For 11 crystals that contain magnesium, the band gap is calculated with PBE in the unnamed code, candidate by candidate, until one reaches 1.04 eV within 0.08 eV. The following table lists the mean nearest-neighbour distance for each candidate, taken from earlier calculations.

| candidate | structure | mean nearest-neighbour distance (Å) |
|---|---|---|
| Mg3ZnHg2Se6 | P3m1 | 2.59 |
| Mg3ZnHg2Te6 | P3m1 | 2.80 |
| MgZn6O7 | C2/m | 2.15 |
| MgTe | rock salt | 2.99 |
| NaMg2Ta3O10 | P4/mmm | 2.05 |
| MgZnTe2 | P-4m2 | 2.72 |
| MgZn3S4 | R-3m | 2.56 |
| Mg2SnSe3 | P-3m1 | 2.82 |
| MgAl2S4 | spinel | 2.43 |
| Mg3ZnHg2S6 | P3m1 | 2.46 |
| MgWO4 | I4_1/amd | 1.83 |

Among crystals that contain magnesium, a larger mean nearest-neighbour distance mostly goes with a smaller band gap, according to earlier results. This guides the choice of candidates. First calculated is NaMg2Ta3O10. Its band gap comes out as 1.52 eV. To lower the result, the search moves to a larger mean nearest-neighbour distance, choosing MgZn6O7 (2.15 Å). Its result is 1.09 eV. That is within the tolerance, which ends the search with this crystal.